## Screening crystals that contain aluminium by density

The aim is to find, among 11 crystals that contain aluminium, a crystal whose density is 7.35 g/cm³ within 0.20 g/cm³. We calculate one candidate after another, using LDA in VASP. The table below lists the known mean atomic mass of each candidate.

| candidate | structure | mean atomic mass (u) |
|---|---|---|
| AlNi2 | P-3m1 | 48.12 |
| AlBAs2 | P-6m2 | 46.91 |
| AlGaNi12Si2 | I4/mmm | 53.57 |
| ScAl | CsCl type | 35.97 |
| Al3Ga3Sb5N | P3m1 | 76.08 |
| AlB3P4 | P-43m | 22.91 |
| Sc3Al2InN6 | C2/m | 32.31 |
| CrAlMoC | P6_3mc | 46.73 |
| AlInSe2 | P4/mmm | 74.94 |
| AlGaIn2Sb2As2 | Pmm2 | 89.96 |
| ScAl6Ga3In2P12 | P1 | 42.39 |

Previous results for crystals that contain aluminium point to a simple trend, in which those with a higher mean atomic mass mostly also have a higher density. The choice of candidates follows this trend. Our first choice is AlGaNi12Si2. Its density is 8.59 g/cm³. The result is above the target, so we pick a crystal with a lower mean atomic mass. ScAl6Ga3In2P12, at 42.39 u, gives 3.33 g/cm³. Drawing a straight line through the last two points, we expect the target at a mean atomic mass of roughly 50.93 u. AlNi2, with 48.12 u, is nearest among those left. Its result is 7.35 g/cm³. At 7.35 g/cm³, the value for AlNi2 meets the target of 7.35 g/cm³, and we stop after three runs.